We want to find the biaxial strain in the (001) plane at which ZrSnSe4 (I-4) has an effective hole mass of 1.034 mₑ, allowing 0.006 mₑ either way. Each run is a calculation with PBE in GPAW. Runs are available at 0, +1, +2 and +3 % and at no other settings.

Our starting point is 0 %, which gives 0.924 mₑ.

The value from the first run, made at the end of the range, is too low. The remaining settings all lie on one side, so +1 % comes next. It yields 0.956 mₑ.

A straight line through the last two runs reaches the target at about +3.4 %. The nearest available setting is +3 %, which gives 1.035 mₑ.

This is within the tolerance of the target, so the search ends here after three runs.